I tried to determine the biaxial strain in the (0001) plane at which K6ZnSe4 (P6_3mc) reaches a minimum direct gap of 2.16 eV, allowing a deviation of 0.01 eV. All runs were done with r2SCAN in VASP. Runs were possible only at -1.5, -0.75, 0, +0.75 and +1.5 %, so I had to choose from these values.

At -1.5 %, where I began, the value came out as 2.22 eV. The starting setting was already at the limit of the range, and the value was too high, so only one direction was left to search. The run with -0.75 % gave 2.16 eV. That is close enough to the target of 2.16 eV, and the search ended after two runs.